**The biaxial strain in the (0001) plane at which TiMn2 (P6_3/mmc) reaches a given mean nearest-neighbour distance**

We seek the biaxial strain in the (0001) plane at which TiMn2 (P6_3/mmc) has a mean nearest-neighbour distance of 2.4363 Å, to within 0.0020 Å, and determine it with PET-OMat-S calculations in UPET. For this question the available settings are -2, -1, 0, +1 and +2 %, and the answer must be drawn from among them.

At 0 %, the starting point, the result is 2.4709 Å.

It helps here to recall that stretching a crystal usually moves its atoms apart. The value obtained so far is too high, so the next run uses -1 %, on the side this indicates, and yields 2.4529 Å.

A straight line through the last two runs reaches the target at about -1.9 %. The nearest setting available is -2 %, which gives 2.4355 Å.

The result meets the target of 2.4363 Å within the tolerance, which ends the search after three runs.